Using PBEsol in Quantum ESPRESSO, we search for the pressure at which the lattice parameter a of Ba4Ti3O10 (Cmce) equals 5.5390 Å, give or take 0.0050 Å. Calculations are available only at 0, 3, 6 and 9 GPa, so the answer has to be one of these settings.

A first calculation at 0 GPa yields 5.6456 Å. Because pressure usually shortens the lattice parameters and the current value is too high, the search moves to 6 GPa. The result there is 5.5689 Å. From a straight line through the two latest points, the target should lie at roughly 8.3 GPa. A run at 9 GPa, the nearest setting to this, yields 5.5397 Å. This meets the target: at 9 GPa the result is 5.5397 Å, after three runs in all.